**Screening crystals of three elements by maximum zone-centre phonon frequency without LO shift**

Which of 10 crystals of three elements has a maximum zone-centre phonon frequency without LO shift of 412 cm⁻¹, within 20 cm⁻¹? The maximum zone-centre phonon frequency without LO shift is calculated with PET-MAD-S 1.6 in UPET 0.3.1 for one candidate at a time.

Earlier calculations provide the mean nearest-neighbour distance for every candidate, as collected in the following table.

\begin{tabular}{lrr}
\hline
candidate & structure & mean nearest-neighbour distance (Å) \\
\hline
W2MoN3 & R3 & 1.974 \\
CuAu3Sn4 & C2/m & 2.730 \\
LuYF6 & P2/m & 2.217 \\
CuAg5Sn2 & Pm & 2.871 \\
PtRhMo6 & P4/mmm & 2.775 \\
SrHg2As2 & R-3m & 2.760 \\
Zr4W3N7 & C2/m & 2.159 \\
Sc3InN & Pm-3m & 2.411 \\
BeHgS2 & P-4m2 & 2.254 \\
Hf2TiSi3 & P-3m1 & 2.595 \\
\hline
\end{tabular}

The choice is guided by earlier results for crystals of three elements: in these, a larger mean nearest-neighbour distance mostly comes with a lower maximum zone-centre phonon frequency without LO shift.

1. The first candidate is LuYF6, and its maximum zone-centre phonon frequency without LO shift comes out as 466 cm⁻¹.
2. Too high a result calls for a larger mean nearest-neighbour distance, and BeHgS2, with 2.254 Å, gives 545 cm⁻¹.
3. Contrary to the rule of thumb, BeHgS2 moved the result away from the target. The mean nearest-neighbour distance therefore does not decide everything, and the search continues. With the result above the target, Hf2TiSi3 is chosen for its larger mean nearest-neighbour distance of 2.595 Å. It gives 405 cm⁻¹.

The crystal thus meets the target within the tolerance, and the search ended.